This report follows a search among 10 crystals of space group F-43m. The target is a mean nearest-neighbour distance of 2.166 Å within 0.030 Å, and we calculate each candidate with SevenNet-0 in SevenNet 0.13.0. The following table gives the known mean atomic mass for each candidate.

| candidate | mean atomic mass (u) |
|---|---|
| LaTiRuSnO6 | 50.26 |
| TiNbAlMo | 65.93 |
| MgZnGa4O8 | 35.47 |
| LiLuRhSb | 101.64 |
| InCu4Au | 94.33 |
| MgIn4CdO8 | 51.71 |
| MgZnIn4N4F4 | 48.64 |
| ReTeS | 115.29 |
| MgAl2N2F2 | 20.61 |
| LiEuHfWO6 | 61.72 |

Among crystals of space group F-43m, a higher mean atomic mass mostly goes with a larger mean nearest-neighbour distance, according to earlier results. The search uses this to pick candidates.

Our first calculation, for LaTiRuSnO6, yields a mean nearest-neighbour distance of 2.130 Å. The result is too low, so we move to a crystal with a higher mean atomic mass: MgIn4CdO8, with 51.71 u. It gives 2.160 Å. With this result the crystal matches 2.166 Å, and the search stops after two runs.